Among 13 crystals of space group Amm2, which one reaches a mean nearest-neighbour distance of 2.317 Å, within 0.050 Å? We calculate the mean nearest-neighbour distance with rev-vdW-DF2 in VASP, candidate by candidate.

The table gives the known mean atomic mass of each candidate:

```
candidate   mean atomic mass (u)
Pb8Se7S                   140.15
ZnPb5Se2S4                115.63
Al2B4SbN5                  24.08
SnPbSbF                   116.67
Sn6SeS5                    79.29
W3Se4O5                    78.95
CrWO6                      41.48
AlBN2                      16.45
Al2B4PN5                   16.52
NbMnS4                     46.01
Na2ICl                     52.08
InTlH2O2                   58.87
Co2Br5Cl                   69.10
```

For crystals of space group Amm2, mean atomic mass and mean nearest-neighbour distance tend to rise together. A higher mean atomic mass mostly means a larger mean nearest-neighbour distance. This trend steers the search. We start with Al2B4SbN5. The result is 1.603 Å. The last result is too low. So the next candidate has a higher mean atomic mass: Co2Br5Cl, at 69.10 u. It gives 2.339 Å. This crystal is the one sought. The search took two runs.